This search concerns Cd2TeSe (R3m) and its mean nearest-neighbour distance. The target is 2.7551 Å, with a tolerance of 0.0020 Å. The setting to vary is the biaxial strain in the (0001) plane, and the runs use PBE in VASP. We can run calculations at the following settings only: -3, -1.5, 0, +1.5 and +3 %.

The first setting tried is 0 %. The calculation gives 2.7447 Å. At this point the value is too low. The relevant fact is that stretching a crystal usually moves its atoms apart. This points to +3 % as the next setting. The run gives 2.7658 Å. Drawing a straight line through the last two results gives about +1.5 % for the target. The nearest setting available is +1.5 %. It yields 2.7557 Å. The result lies within the tolerance. The search took three runs in total.